## Choice of strain along [001] under uniaxial stress for a target density of PdPtSiGe (Pm)

For PdPtSiGe (Pm), the strain along [001] under uniaxial stress giving a density of 10.766 g/cm³ (within 0.008 g/cm³) is determined by r2SCAN calculations in GPAW. Calculations are available only at -3.6, -2.4, -1.2 and 0 %.

The first run, at 0 %, gives 10.652 g/cm³. The value so far is too low. Since stretching a crystal usually lowers its density, the next setting is −2.4 %, which gives 10.740 g/cm³. The last two runs, joined by a straight line, point to about −3.1 %. The nearest setting, −3.6 %, gives 10.780 g/cm³. No available setting reaches the target of 10.766 g/cm³ within tolerance. The results for the neighbouring settings −3.6 % and −2.4 % bracket it, but neither is close enough. The closest is −3.6 %, with 10.780 g/cm³, and a straight line between the two results reaches the target at about −3.2 %.